## Finding a wanted substitution energy among cadmium-doped crystals

The task is to identify, from 11 cadmium-doped crystals, a crystal whose substitution energy equals 0.6 eV within 0.1 eV. I proceed candidate by candidate, calculating the substitution energy with PBE in VASP. I begin with the distance to the site's neighbours of the candidates, known from earlier calculations and given in the table below.

| candidate | crystal structure | defect | mean distance to neighbours (Å) |
|---|---|---|---|
| Ga2InN3 | R3 | Cd-doped, cell of 24 atoms | 2.215 |
| ZnAl4Pd | I422 | Cd-doped, cell of 24 atoms | 2.753 |
| Mg2CuAgSb2 | R3m | Cd-doped, cell of 24 atoms | 2.940 |
| Al2InP3 | Cmc2_1 | Cd-doped, cell of 36 atoms | 2.579 |
| LaFe2BiO6 | R3 | Cd-doped, cell of 30 atoms | 2.274 |
| Hf4AlInC2 | P-6m2 | Cd-doped, cell of 32 atoms | 3.229 |
| AlAs | zinc blende | Cd-doped, cell of 54 atoms | 2.623 |
| YSc2N3 | C2/m | Cd-doped, cell of 24 atoms | 2.451 |
| InCu4Au3Sn4 | P4mm | Cd-doped, cell of 24 atoms | 2.944 |
| ScGaIn2O6 | R3 | Cd-doped, cell of 40 atoms | 2.277 |
| AlInO3 | R32 | Cd-doped, cell of 40 atoms | 2.301 |

In earlier results for cadmium-doped crystals, the distance to the site's neighbours and the substitution energy have mostly moved in opposite directions, a larger distance to the site's neighbours going with a lower substitution energy. I follow this trend in picking the next candidate.

A first calculation, for Cd-doped YSc2N3, gives 5.9 eV. This is too high, so I turned to a crystal with a larger distance to the site's neighbours: Cd-doped Hf4AlInC2, whose distance to the site's neighbours is 3.229 Å. It gives 0.6 eV. I stop here, since this crystal meets the target of 0.6 eV.